# Tuning the minimum direct gap of Si2Ge (I-4m2) by means of the strain along [001] under uniaxial stress

At what strain along [001] under uniaxial stress does the minimum direct gap of Si2Ge (I-4m2) reach 0.549 eV, to within 0.020 eV? This is answered with a series of PBEsol calculations in GPAW. Only the settings -2, -1, 0, +1 and +2 % are available for runs in this workflow.

A first calculation at 0 % returns 0.497 eV. Since the value is too low and one run gives no sense of direction, -1 % is tried next. The result is 0.385 eV. That step was in the wrong direction. A run at +1 % instead returns 0.542 eV. That is within the tolerance of the target value, and no further runs are needed.